A volume per atom of 21.28 Å³, within 1.00 Å³, is wanted from one of 13 crystals that contain caesium. Calculations with PET-OMat-S in UPET 0.3.1 test the candidates one after another. We already have the mean atomic mass for all candidates. The table lists it.

```json
[
  {"candidate": "CsRbAu2", "structure": "P4/mmm", "mean atomic mass (u)": 153},
  {"candidate": "CsAu", "structure": "CsCl type", "mean atomic mass (u)": 165},
  {"candidate": "CsNa2As", "structure": "Heusler", "mean atomic mass (u)": 63},
  {"candidate": "Cs4Ge3S3", "structure": "Fmm2", "mean atomic mass (u)": 85},
  {"candidate": "Cs4Au7Sn2", "structure": "R-3m", "mean atomic mass (u)": 165},
  {"candidate": "CsPbBr3", "structure": "I4/mcm", "mean atomic mass (u)": 116},
  {"candidate": "CsAu3S2", "structure": "P-3m1", "mean atomic mass (u)": 131},
  {"candidate": "CsPbI3", "structure": "P4/mbm", "mean atomic mass (u)": 144},
  {"candidate": "CsRbICl", "structure": "P4mm", "mean atomic mass (u)": 95},
  {"candidate": "CsC8", "structure": "P6/mmm", "mean atomic mass (u)": 25},
  {"candidate": "Cs2TlFeF6", "structure": "Fm-3m", "mean atomic mass (u)": 64},
  {"candidate": "Cs2Te3", "structure": "Cmc2_1", "mean atomic mass (u)": 130},
  {"candidate": "CsLaTaFeO6", "structure": "F-43m", "mean atomic mass (u)": 60}
]
```

A guide for crystals that contain caesium: when the mean atomic mass is higher, the volume per atom is mostly larger. Earlier results show this.

1. Starting with CsC8, we obtain 14.81 Å³.
2. The value is too low. Next comes CsLaTaFeO6, whose mean atomic mass is higher, at 60 u. It gives 13.54 Å³.
3. The rule of thumb failed for CsLaTaFeO6. Its result is further from the target, so mean atomic mass is not the whole story. The search continues. Since the value is too low, the next candidate has a higher mean atomic mass. That is Cs4Ge3S3, with 85 u. Its result is 38.42 Å³.
4. The last two results, joined by a straight line, point to a mean atomic mass of about 68 u. Nearest among the remaining crystals is Cs2TlFeF6, with 64 u. Its result is 20.60 Å³.

The target was 21.28 Å³, and this crystal meets it. We stop after four runs.